On the biaxial strain in the plane normal to [001] required for a given volume per atom of Pt (fcc)

The task is to find the biaxial strain in the plane normal to [001] at which the volume per atom of Pt (fcc) reaches 15.26 Å³, within 0.02 Å³. This is answered by calculations with PBE in the unnamed code. Calculations can be carried out only at the following settings: -4.58, -4.02, 0, +0.22 and +1.78 %.

A first run is made at -4.58 %. It gives 15.19 Å³.

The current value is too low. It is known that stretching a crystal usually gives it more volume, so the search continues with -4.02 %, which yields 15.25 Å³.

This result is acceptable within the tolerance, which ends the search.